This section searches for the strain along [001] under uniaxial stress that gives Fe3Co3Ni5Pt (Pm) a volume per atom of 10.98 Å³, within 0.01 Å³, using PBEsol in VASP 6.6.1. The workflow can run calculations only at -2.4, -1.2, 0, +1.2 and +2.4 %.

We start at 0 % and obtain 11.02 Å³. So far the result is too high, and stretching a crystal usually gives it more volume. The search therefore moves to -2.4 %, on the side that corrects this, and obtains 10.95 Å³. Drawing a straight line through the last two results, we expect the target near -1.4 %. We run the closest available setting, -1.2 %, and get 10.98 Å³. The result is within the tolerance, which ends the search.